# Finding the biaxial strain in its plane that gives Sn3Se2S4 (single layer) the wanted electron affinity

Here we search for the biaxial strain in its plane at which the electron affinity of Sn3Se2S4 (single layer) equals 5.36 eV to within 0.01 eV, using PBEsol in VASP. The workflow supports runs at 0, +0.75, +1.5 and +3 % and at no other settings.

Our first run is at +1.5 % and gives 5.29 eV.

The result is too low, and with just one run the direction is unclear. We therefore try +0.75 %, which gives 5.26 eV.

A straight line through the last two runs reaches the target at about +3.25 %. The nearest available setting is +3 %, which gives 5.36 eV.

With that, the result is within the tolerance and the search is done.